My target is a minimum direct gap of 1.795 eV for SiGe5N8 (R-3m), with a tolerance of 0.040 eV. I vary the biaxial strain in the (11-20) plane and calculate each setting with PBE in GPAW. I can only run calculations at the following settings: 0, +0.75, +1.5 and +2.25 %.

I started at +2.25 %, which gives 1.528 eV. First run: extreme setting, value too low. Remaining settings lie on one side. Run at +1.5 % gives 1.726 eV. The last step went the right way but not far enough, so I moved on to +0.75 %, which gives 1.918 eV. The results for +0.75 % and +1.5 %, two neighbouring settings, bracket the target of 1.795 eV, but both are outside the tolerance, so the search ends without a match. My closest result is 1.726 eV, for +1.5 %. A straight line between the two results meets the target at about +1.23 %.